This search asks which of 10 films that contain zirconium reaches a density of states near the Fermi level of 0.16 states/eV per atom, within 0.01 states/eV per atom. We use PBEsol in GPAW and calculate one candidate at a time. We begin with what earlier calculations tell us: the mean nearest-neighbour distance of every candidate, shown in the table below.

```
candidate        crystal structure                     film  mean nearest-neighbour distance (Å)
Zr5Al6Ga9(100)                   –  10 Å, Al at the surface                                 2.73
Zr5Ga9Cd6(100)                   –  10 Å, Cd at the surface                                 2.80
ZrTiSi2(100)                Pmn2_1                    5.6 Å                                 2.49
ZrTiSi2Ge2(100)                 C2                    4.4 Å                                 2.54
ZrSiGe(001)                   C2/c                    4.5 Å                                 2.55
ZrHfNbN3(110)                 I4mm                    8.9 Å                                 2.17
Zr3Cd(111)              Cu3Au type                    7.6 Å                                 3.05
ZrB12(001)                   Fm-3m                   11.1 Å                                 1.74
ZrTiMo2C4(010)                C2/m                    7.7 Å                                 2.07
ZrTaSi4(0001)                    –   9 Å, Zr at the surface                                 2.58
```

For films that contain zirconium, earlier results show that the mean nearest-neighbour distance and the density of states near the Fermi level mostly rise together, so that a larger mean nearest-neighbour distance goes with a higher density of states near the Fermi level. We used this trend to pick the next candidate.

First we calculate Zr5Ga9Cd6(100), which gives 0.65 states/eV per atom.

That lies above the target, so we move to ZrHfNbN3(110), which has a smaller mean nearest-neighbour distance of 2.17 Å. The calculation gives 0.36 states/eV per atom.

A straight line through the last two results puts the target at a mean nearest-neighbour distance of about 1.74 Å. Of the candidates left, ZrB12(001) comes nearest, with 1.74 Å, and it gives 0.16 states/eV per atom.

This is the crystal we were looking for, so the search ends here after three runs.